The mean nearest-neighbour distance of Cs2PtBr6 (Fm-3m) as a function of thickness of a film with (110) faces

Calculations with r2SCAN+D3(BJ)-ATM, run in the unnamed code, are used to locate the thickness of a film with (110) faces at which the mean nearest-neighbour distance of Cs2PtBr6 (Fm-3m) comes to 2.753 Å, with a tolerance of 0.001 Å. Calculations are available at 3.8, 7.5, 11.3 and 15 Å and at no other settings.

The first run, at 3.8 Å, gives 2.738 Å.
The first run was placed at one end of the range of settings, and its result came out too low. Only settings on one side are left to try, so the search moves to 7.5 Å, which gives 2.753 Å.
That is close enough to the target of 2.753 Å, so no further run is needed.